# Search among crystals that contain caesium for a crystal with a prescribed volume per atom

Among 11 crystals that contain caesium, one with a volume per atom of 49.822 Å³, within 1.000 Å³, was sought. The volume per atom was calculated for one candidate at a time with ABINIT 10.8.3 at the PBE level. Known values of the mean atomic mass for the candidates are listed as follows.

| candidate | structure | mean atomic mass (u) |
|---|---|---|
| CsRbMg2Cl6 | P-6m2 | 48 |
| Cs5Sr2Bi3 | I4/mmm | 147 |
| Cs6Se2ICl | P-6m2 | 112 |
| CsSnBr3 | cubic perovskite | 98 |
| Cs5Sr2Sb3 | I4/mmm | 121 |
| CsNbO3 | P4mm | 55 |
| CsKSnCl6 | F-43m | 56 |
| CsAlSO | Imma | 52 |
| CsKICl | R3m | 84 |
| CsGeBr3 | cubic perovskite | 89 |
| Cs6IClO2 | P-6m2 | 99 |

Since, for crystals that contain caesium, a higher mean atomic mass has mostly been accompanied by a larger volume per atom in earlier results, candidates are chosen with this in view.

A first calculation for CsRbMg2Cl6 gave 29.477 Å³. The value falls short of the target. Accordingly, Cs6IClO2, whose mean atomic mass is higher at 99 u, was calculated next and yielded 41.269 Å³. Drawing a straight line through the previous two results pointed to a mean atomic mass of about 136 u. Among those left, Cs5Sr2Bi3 (147 u) was closest. Its result was 53.261 Å³. Since the last result was too high, a candidate with a lower mean atomic mass was taken. For Cs5Sr2Sb3 (121 u), 50.413 Å³ was obtained. This crystal is therefore the one that was sought, and the search is ended.